The question is at which pressure the lattice parameter a of MgHgTe2 (I-42d) reaches 6.42 Å, within 0.01 Å. We answer it with r2SCAN calculations in the unnamed plane-wave code. The settings we can actually compute are 0, 1, 2 and 3 GPa, and no others.

The first calculation is at 2 GPa, and it gives 6.40 Å. We are too low at the moment. We know that pressure usually shortens the lattice parameters. That points to 1 GPa, which gives 6.45 Å. Between 1 GPa and 2 GPa, which are neighbours, the result passes through 6.42 Å. Still, neither run is within the tolerance. We report 2 GPa as the closest, at 6.40 Å. A straight line between the two points gives about 1.6 GPa for the target.